To find the strain along [0001] under uniaxial stress at which MnGeO3 (R-3) has a volume per atom of 10.20 Å³ (within 0.01 Å³), I did a series of PBEsol runs with Quantum ESPRESSO. Bear in mind that the only settings available for runs are -3.6, -2.4, -1.2 and 0 %.

A first calculation at 0 % came out at 10.38 Å³.

Because stretching a crystal usually gives it more volume, a value that is too high tells you which side of the range to search. I therefore went to -1.2 % and got 10.32 Å³.

A linear estimate from the last two points puts the target at roughly -3.6 %, so the next run was at -3.6 %, the closest available setting, giving 10.19 Å³.

That falls within the tolerance, so no further runs were needed.

For reference, here are all the runs described above, in the order I did them.

| strain (%) | volume per atom (Å³) |
|---|---|
| 0 | 10.38 |
| -1.2 | 10.32 |
| -3.6 | 10.19 |